MgGeN2 (Pna2_1): adjusting thickness of a film with (100) faces to reach a chosen surface energy

The question here is which thickness of a film with (100) faces gives MgGeN2 (Pna2_1) a surface energy of 1.766 J/m², within 0.002 J/m². We calculate the surface energy with PBEsol, using VASP. The calculations are possible at 5.5, 8.2, 11 and 13.7 Å and at no other setting.

We start at 8.2 Å and obtain 1.744 J/m². Because the result is too low and one run gives no direction, we add a run at 5.5 Å, which yields 1.645 J/m². We are moving away from the target, so the next run uses 13.7 Å, on the other side, and gives 1.767 J/m². This meets the target of 1.766 J/m² within the tolerance, and the search finishes after three runs.